Which of 13 crystals of three elements has a static permittivity of 9.75, within 0.40? We calculate the static permittivity with PBE in Quantum ESPRESSO, one candidate at a time. For each candidate, the band gap is already known from previous calculations. The table collects these values.

```
candidate  structure  band gap (eV)
CsSrCl3         Cmcm            5.2
K3TlCl4        Pm-3m            3.5
KAsF6            R-3            5.0
Be4Se3S        P-43m            2.6
ZnSiN2        Pna2_1            3.2
SiGe3O8         C2/m            1.9
Al2InP3         Pmm2            1.5
B2PN             R3m            0.3
ZnSiP2         I-42d            1.4
GaBO3           R-3c            3.8
Mg3PbF8        Pm-3m            4.2
CaMgF4          Cmmm            6.7
Na3LiBr4       P-43m            4.2
```

The choice of the next candidate follows a trend seen in earlier results for crystals of three elements: a larger band gap mostly comes with a lower static permittivity.

The search starts with Al2InP3. Its static permittivity is 11.54. The value lies above the target. We therefore choose SiGe3O8, with a larger band gap of 1.9 eV, and obtain 14.88. The result for SiGe3O8 moves away from the target, against the rule of thumb, so the band gap is not all that counts. We continue the search. Since the result exceeds the target, the next candidate has a larger band gap. We take ZnSiN2 (3.2 eV) and find 10.06. Here the result agrees with the target of 9.75, which identifies this crystal as the one sought.